## Finding the pressure at which ZrTiW3C5 (R3m) attains a chosen density

At what pressure does ZrTiW3C5 (R3m) reach a density of 11.91 g/cm³, within 0.02 g/cm³? I addressed this with a series of PBEsol calculations in Quantum ESPRESSO 7.5. Calculations can be carried out only at the following settings: 0, 3, 6 and 12 GPa.

I started the search at 0 GPa, which gave 11.74 g/cm³.
It is known that pressure raises the density. As my value so far was too low, I moved to 6 GPa, where the calculation gave 11.95 g/cm³.
I next ran at 3 GPa, between 0 GPa and 6 GPa, whose results bracket the target. This gave 11.85 g/cm³.
For the adjacent settings 3 GPa and 6 GPa, the results enclose 11.91 g/cm³ but remain outside the tolerance. I found the closest agreement for 6 GPa, with 11.95 g/cm³. Linear interpolation between 3 GPa and 6 GPa suggests that the target corresponds to about 4.8 GPa.